My aim in this section is to find the biaxial strain in the (0001) plane at which Te (P3_221) attains an in-plane stress of 0.54 GPa, to within 0.04 GPa. The calculations were done with PET-OMat-S+D3(BJ), using UPET 0.3.1. The available data are limited to the settings -2, -1, +1 and +2 %.

I started the search at -2 %, where the value comes out as -0.17 GPa.

The value so far is too low. Since more stretching needs more tensile stress, I move to +1 %, which gives 0.27 GPa.

A linear estimate from the last two results places the target near +2.8 %. I therefore ran at +2 %, the closest setting available, which gives 0.53 GPa.

That is close enough to 0.54 GPa, and the search is complete.